A search over biaxial strain in the (11-20) plane for a given density in AlGa2InSb4 (R3m)

The question is at which biaxial strain in the (11-20) plane the density of AlGa2InSb4 (R3m) reaches 5.00 g/cm³, to within 0.01 g/cm³. We answer it by calculation with PBE+D3 in SIESTA 5.4.2. It is worth stating the constraint explicitly: the only settings available for runs are -1, 0, +1 and +2 %.

Starting at 0 %, we find 5.07 g/cm³. The value so far is too high. Since stretching a crystal usually lowers its density, the next setting should lie on the side this indicates, and so we take +2 %, which gives 4.93 g/cm³. If we draw a straight line through the last two points, it meets the target near +1.0 %. We take +1 %, the closest setting we have, and obtain 5.00 g/cm³. This result is within the tolerance, so the search is finished.